## Finding the share of Co replaced by Rh that gives Co3Ir (Pmm2) the wanted lattice parameter a

This entry tracks the search for the share of Co replaced by Rh that brings the lattice parameter a of Co3Ir (Pmm2) to 2.699 Å, within 0.006 Å, using PBE calculations in Quantum ESPRESSO 7.5. The available runs cover 0, 33.3, 66.7 and 100 %, and nothing in between or beyond.

The first run, at 33.3 %, gives 2.671 Å. The target is higher than that, but one point isn't enough to know which way to go. A run at 66.7 % gives 2.699 Å. It is within the tolerance, so the search is done after two runs.